I am looking for the biaxial strain in the (100) plane at which the volume per atom of Tl6SiGeF14 (Cmmm) comes to 16.52 Å³ (within 0.03 Å³), using r2SCAN in VASP 6.6.1. My runs are restricted to -1.2, 0, +1.2 and +2.4 %.

At 0 % I get 16.74 Å³. The value so far was too high. Since stretching a crystal usually gives it more volume, I moved to -1.2 %, on the side this points to, and obtained 16.52 Å³. Since this is within the tolerance, no further runs were needed.